# Candidates from crystals that contain nitrogen for a given effective hole mass

Question: which of 12 crystals that contain nitrogen has an effective hole mass of 0.7 mₑ, within 0.1 mₑ? The effective hole mass is calculated for one candidate at a time, with r2SCAN in the unnamed code. Known band gap values for the candidates, from earlier calculations:

```
candidate             band gap (eV)
YInN2 (P4/nmm)                  1.1
BeGeN2 (I-42d)                  3.8
YSc2AlN4 (I4/mmm)               0.8
Si2Ge3SnN8 (Pm)                 2.7
GaInBN3 (P3m1)                  1.2
Al4GaN5 (I-4)                   4.0
La4N3F3 (P2/m)                  1.3
Sc5InN6 (P2/m)                  0.9
Sc7AlN8 (Fmm2)                  1.0
AgPN2 (I-42d)                   2.4
Sc3Al3In5BN12 (P31m)            1.4
Ga2In3N5 (Imm2)                 0.5
```

Choice of candidate uses a trend from earlier results: among crystals that contain nitrogen, those with a larger band gap mostly have a larger effective hole mass.

Run 1 is Ga2In3N5. Result: 0.2 mₑ. The result is below target. Next comes Sc3Al3In5BN12, whose band gap is larger at 1.4 eV, and it gives 0.9 mₑ. On a linear estimate, the required band gap is about 1.1 eV. The nearest remaining crystal, YInN2 with 1.1 eV, gives 0.7 mₑ. That matches. Search done after three runs.